Which of 10 crystals that contain zinc had a band gap of 2.48 eV, to within 0.07 eV, was determined by calculating one candidate at a time with HSE06 in VASP. The geometries used here came from an earlier relaxation with r2SCAN.

The candidates and their known values of mean atomic mass were as follows.

```json
[
  {"candidate": "ZnAg2GeSe2S2 (Fmm2)", "mean atomic mass (u)": 71.98},
  {"candidate": "Mg5ZnCdSe7 (Imm2)", "mean atomic mass (u)": 60.87},
  {"candidate": "Zn2AlCuS4 (I-42m)", "mean atomic mass (u)": 43.69},
  {"candidate": "ZnTe (rock salt)", "mean atomic mass (u)": 96.49},
  {"candidate": "LiZnP (half-Heusler)", "mean atomic mass (u)": 34.43},
  {"candidate": "ZrZnCu2Se4 (I-4)", "mean atomic mass (u)": 74.95},
  {"candidate": "MgZn3Te2Se2 (P3m1)", "mean atomic mass (u)": 79.20},
  {"candidate": "Zn2BeTeSe2 (P3m1)", "mean atomic mass (u)": 70.89},
  {"candidate": "MgZn2SeS2 (P3m1)", "mean atomic mass (u)": 49.69},
  {"candidate": "ZnCd2SeS2 (Imm2)", "mean atomic mass (u)": 72.22}
]
```

The choice of candidates followed earlier results for crystals that contain zinc, in which a higher mean atomic mass mostly came with a smaller band gap.

First, ZnAg2GeSe2S2 was calculated, giving 1.07 eV. The result fell short of the target, and Zn2AlCuS4, whose mean atomic mass was 43.69 u, was chosen for its lower mean atomic mass. It gave 3.10 eV. Following a straight line through the two latest results, the target lay at a mean atomic mass of about 52.33 u. MgZn2SeS2, at 49.69 u, was the nearest of those left and gave 2.85 eV. From the last two results, a straight line gave a mean atomic mass of roughly 58.57 u for the target. Mg5ZnCdSe7, with 60.87 u, was nearest among those left and gave 1.18 eV. After four runs, the search was closed with no crystal found. The guiding rule and the earlier results placed the mean atomic mass of the wanted crystal between 49.69 u and 60.87 u. No candidate left to try lay in this interval. The nearest value obtained was 2.85 eV, for MgZn2SeS2.